# Finding the share of N replaced by C at which ZrHf2TiN4 (Pmmm) reaches a target lattice parameter c

The question: at which share of N replaced by C does the lattice parameter c of ZrHf2TiN4 (Pmmm) reach 6.342 Å, within 0.003 Å? We answer it with PBEsol calculations in VASP. Runs are possible only at 0, 6.25, 12.5 and 25 %.

We start at 6.25 %. The result is 6.299 Å.

This is too low. One run does not show which way to go. So a second run is made at 0 %. It gives 6.284 Å.

A straight line through the last two runs reaches the target at about 24.2 %. The nearest available setting is 25 %. It gives 6.341 Å.

This meets the target of 6.342 Å. The search took three runs.

The table lists all runs described above, in the order they were made.

```
share replaced (%)  c (Å)
6.25                6.299
0                   6.284
25                  6.341
```